**Search over the pressure for a target product of resistivity and mean free path of InTe (rock salt)**

For InTe (rock salt), the pressure was varied to bring the product of resistivity and mean free path to 10.88 ×10⁻¹⁶ Ω m², within 0.05 ×10⁻¹⁶ Ω m². Each run was a PBEsol calculation in the unnamed plane-wave code. For this question, the available settings were 0, 2, 4, 6 and 8 GPa, and each run used one of these values.

A first run was made at 0 GPa. It gave 11.61 ×10⁻¹⁶ Ω m². The value from the first run was too high, and that run had been made at one end of the range of settings. This left only settings on one side, and of these 2 GPa was run next, giving 11.33 ×10⁻¹⁶ Ω m². A straight line through the last two runs reached the target at about 5.2 GPa. The nearest available setting was 6 GPa, which gave 10.88 ×10⁻¹⁶ Ω m². The run at 6 GPa gave 10.88 ×10⁻¹⁶ Ω m², which met the target of 10.88 ×10⁻¹⁶ Ω m². In total, three runs were needed.